## Search for a target lattice parameter a among crystals of the CsCl type

Among 10 crystals of the CsCl type, a crystal is sought whose lattice parameter a equals 3.5720 Å, within 0.0400 Å. Each candidate is calculated in turn with LDA in VASP. Known values of the mean atomic mass for all candidates appear in the table below.

```
candidate	mean atomic mass (u)
CaSe	60
SrTl	146
LaTe	133
AlRh	65
LuBe	92
LiMo	51
YHg	145
PbS	120
ScPt	120
KF	29
```

Guided by earlier results for crystals of the CsCl type, in which a higher mean atomic mass mostly came with a larger lattice parameter a, the search picks its candidates accordingly.

1. Calculation begins with SrTl, which gives 3.9546 Å.
2. Too high a result leads to LuBe, a candidate with a lower mean atomic mass (92 u). The calculation gives 3.2414 Å.
3. A higher mean atomic mass is needed after this low result, and LaTe, at 133 u, is calculated next, giving 3.8423 Å.
4. Since the result exceeds the target, the next candidate is PbS, with a lower mean atomic mass of 120 u. Its result is 3.5398 Å.

Since its value falls within the tolerance, this crystal is the one sought.